**The biaxial strain in the (0001) plane that gives ZnCdTeSe (P3m1) a chosen strain normal to the plane**

At which biaxial strain in the (0001) plane does the strain normal to the plane of ZnCdTeSe (P3m1) come to 0.7 %, within 0.1 %? Calculations with PET-OMat-S in UPET answer this. Only the settings -1, -0.5, +0.5 and +1 % are available for this search.

The first run, at +1 %, gives −0.6 %.
So far the result is too low, and a crystal that is stretched in a plane usually gets thinner across it. The next run therefore uses −0.5 % and yields 0.3 %.
A straight line through the two latest results meets the target near −1.17 %. The closest available setting is −1 %, which gives 0.7 %.
The run at −1 % meets the target of 0.7 % with 0.7 %, after three runs in all.